Out of 12 films with (110) faces that contain silicon, we want the one with a surface energy of 1.795 J/m², within 0.050 J/m². Candidates are calculated in turn with PBEsol, using Quantum ESPRESSO 7.5. Earlier calculations provide the mean nearest-neighbour distance for every candidate, listed in the following table.

| candidate | crystal structure | film | mean nearest-neighbour distance (Å) |
|---|---|---|---|
| TiFe2Si(110) | Heusler | 8.0 Å | 2.387 |
| HfTiSi2Ge2(110) | F222 | 6.5 Å | 2.484 |
| Si4GeC(110) | P-1 | 9.2 Å | 2.004 |
| SiO2(110) | C222_1 | 4.3 Å | 1.632 |
| FeSi2(110) | fluorite | 7.6 Å | 2.308 |
| Si(110) | I4_1/amd | 21.9 Å | 2.461 |
| MoSiGe(110) | I4mm | 11.5 Å | 2.564 |
| LaNi2SiGe(110) | I4mm | 6.2 Å | 2.413 |
| Li2SiO3(110) | Cmc2_1 | 14.0 Å | 1.708 |
| CoRuSi2(110) | P4/mmm | 4.1 Å | 2.364 |
| CoNiSi2(110) | P4/mmm | 5.9 Å | 2.341 |
| In2Si2O7(110) | C2/m | 10.4 Å | 1.724 |

For films with (110) faces that contain silicon, earlier results point to a pattern: when the mean nearest-neighbour distance is larger, the surface energy is mostly higher as well. We choose candidates with that in mind. The first candidate is Si(110), and its surface energy comes out as 1.340 J/m². Too low, which points to a larger mean nearest-neighbour distance. MoSiGe(110), at 2.564 Å, gives 2.202 J/m². From the last two results, a straight line gives a mean nearest-neighbour distance of about 2.515 Å. Closest among the rest is HfTiSi2Ge2(110) at 2.484 Å, which gives 1.832 J/m². That matches the target 1.795 J/m² within the tolerance, so this is the crystal we wanted.